The task is to find, among 11 crystals that contain nitrogen, a crystal with a minimum direct gap of 0.94 eV give or take 0.09 eV. We work through the candidates one by one, using optB88-vdW in CP2K. Before these calculations, all structures were relaxed with PBEsol.

The table below lists the mean atomic mass of each candidate, which is already known.

| candidate | structure | mean atomic mass (u) |
|---|---|---|
| Sc5AlN6 | P2/m | 28.0 |
| ScAlN2 | R-3m | 25.0 |
| ScAlN2 | R3m | 25.0 |
| Al2In3BN6 | Cm | 41.1 |
| SiGeN2O | P2_1 | 28.9 |
| GaAlN2 | P3m1 | 31.2 |
| YAlGa2N4 | R3m | 38.9 |
| Sc2GaIn2N5 | R3m | 45.9 |
| Y4InN5 | Immm | 54.0 |
| Ge3N4 | P31c | 39.1 |
| Sc3Al2BN6 | Cm | 23.6 |

Earlier results for crystals that contain nitrogen show that those with a higher mean atomic mass mostly have a smaller minimum direct gap. We use this to guide the choice among the candidates. The search opens with GaAlN2, whose calculated minimum direct gap is 2.81 eV. We are too high, which points to a crystal with a higher mean atomic mass. With 45.9 u, Sc2GaIn2N5 fits, and it gives 1.48 eV. Drawing a straight line through the last two results, we expect the target near a mean atomic mass of 51.9 u. The closest remaining candidate is Y4InN5, at 54.0 u, which gives 0.91 eV. This crystal matches the target of 0.94 eV, so the search ends after three runs.